### Tuning the volume per atom of CaO (rock salt) by share of O replaced by Se

Goal: a volume per atom of 13.49 Å³ for CaO (rock salt), within 0.60 Å³, set by share of O replaced by Se. All runs are PBEsol calculations in Quantum ESPRESSO. The answer must come from runs at 0, 25, 50, 75 and 100 %, since these are the only settings that can be computed.

Starting at 100 % gives 25.26 Å³. The first run already used a setting at the end of the range, and its value came out too high. That leaves only the settings on one side of it, so the next run uses 75 %. It gives 22.87 Å³.

The trend is correct but the target is not reached. At 25 %: 17.06 Å³. The last step went the right way but not far enough. The next run, at 0 %, gives 13.55 Å³. With this result inside the tolerance, the search ends. It took four runs.